The search covers 12 crystals that contain lithium and looks for a band gap of 4.08 eV within 0.20 eV. Each candidate is calculated in turn with HSE06 in VASP. Structure relaxation was done separately, with PBEsol. The following table gives the mean atomic mass of every candidate, known in advance.

```
candidate           mean atomic mass (u)
KLi4NbO5 (P-1)                        22
Li2HgSiTeSe3 (Cm)                     76
LiAuPbN2 (P-4m2)                      88
Li2BiAsO6 (R3)                        39
K3LiGe4 (Pnma)                        52
Li2TiWO6 (P4/m)                       34
BaLiAs (P-6m2)                        73
Li2MgSn (P6_3/mmc)                    39
Li4TaNb2BiO12 (C2)                    40
BaLi3GaTe4 (P-43m)                    82
LiCl (wurtzite)                       21
Li8GeSnO8 (Amm2)                      21
```

In earlier results on crystals that contain lithium, mean atomic masses and band gaps mostly move in opposite directions, a higher mean atomic mass going with a smaller band gap. The search relies on this. Run 1: KLi4NbO5, giving 5.65 eV. This is too high, so the next candidate has a higher mean atomic mass: Li4TaNb2BiO12, with 40 u. It gives 2.81 eV. The last two results give a linear estimate of about 32 u for the mean atomic mass, so Li2TiWO6, at 34 u, is next. It gives 2.84 eV. After three runs, the search stops with no crystal found. The results and the guiding rule place the required mean atomic mass between 22 u and 34 u. None of the remaining candidates lies there, and the nearest value obtained is 2.84 eV, for Li2TiWO6.